The goal is a density of 5.77 g/cm³, within 0.10 g/cm³. There are 11 crystals of space group R3 to choose from, and each is calculated with r2SCAN in the unnamed code only when needed. Known in advance is the mean atomic mass of each candidate, as listed here:

| candidate | mean atomic mass (u) |
|---|---|
| Na2TaNbO6 | 41.6 |
| GaIn6As7 | 91.6 |
| Cd2BiSbO6 | 65.2 |
| TaNbH2O6 | 37.2 |
| GaIn6Sb7 | 115.1 |
| AlIn6Sb7 | 112.0 |
| TaNbAg2O6 | 58.6 |
| CdSbO3 | 56.4 |
| In6BSb7 | 110.9 |
| GaIn6P7 | 69.7 |
| Li2TaNbO6 | 38.4 |

The choice is guided by earlier results for crystals of space group R3, where a lower density is mostly found together with a higher mean atomic mass.

We start with GaIn6P7. Its density comes out as 4.65 g/cm³.

With the value below the target, Li2TaNbO6 is chosen for its lower mean atomic mass of 38.4 u. It yields 6.05 g/cm³.

From a linear estimate based on the last two results, the target lies near a mean atomic mass of 44.7 u. We take Na2TaNbO6 (41.6 u) and get 5.81 g/cm³.

This crystal matches the target of 5.77 g/cm³ within the tolerance, so it is the one we were looking for.